Calculations with MACE-MPA-0 in MACE 0.3.16 are used to find which of 13 crystals of space group Pmn2_1 that contain phosphorus has a mean nearest-neighbour distance of 2.373 Å, within 0.020 Å. They are made for one candidate at a time. For every candidate the mean atomic mass is already known, and the table below lists it.

```
candidate	mean atomic mass (u)
Al2AsP	40
Ru2SbP	89
TiNb2MnP2	58
Ga2PN	46
AlGaPN	35
In2PCl	74
GaInAsP	73
Ag3PSe4	84
Ag3PS4	60
Ni2PI	69
InBAsP	58
MnCo2WP2	70
Mo2AsP	74
```

In earlier results for crystals of space group Pmn2_1 that contain phosphorus, the crystals whose mean atomic mass is higher mostly have a mean nearest-neighbour distance that is larger. This trend guides the choice.

1. For TiNb2MnP2, the first candidate, the calculation gives a mean nearest-neighbour distance of 2.457 Å.
2. The result lies above the target. We therefore turn to a crystal with a lower mean atomic mass, namely Al2AsP (40 u), and obtain 2.401 Å.
3. Too high. Following the rule of thumb, we choose AlGaPN, whose mean atomic mass of 35 u is lower, and find 2.045 Å.

At this point the search ends without a match. The results so far, together with the rule that guided the search, indicate that the crystal we want should have a mean atomic mass between 35 u and 40 u. None of the untried candidates falls in that range. The closest result came from Al2AsP, at 2.401 Å.